The task is to find the pressure at which TaP (I4_1md) has an entropy at 298 K of 24.73 J/(K·mol of atoms), to within 0.06 J/(K·mol of atoms). I use PET-OMAD-S in UPET 0.3.1 for the runs. Calculations can be run at 0, 2, 4 and 8 GPa, but not at values in between or beyond these.

At 0 GPa, the first calculation yields 25.07 J/(K·mol of atoms).
Because the first run, at the end of the range, gave a value that was too high, I could only move in one direction. I chose 4 GPa and obtained 24.44 J/(K·mol of atoms).
The straight line through the last two results crosses the target at about 2.2 GPa. At the nearest setting, 2 GPa, I get 24.75 J/(K·mol of atoms).
This result is close enough to the target of 24.73 J/(K·mol of atoms), and I end the search after three runs.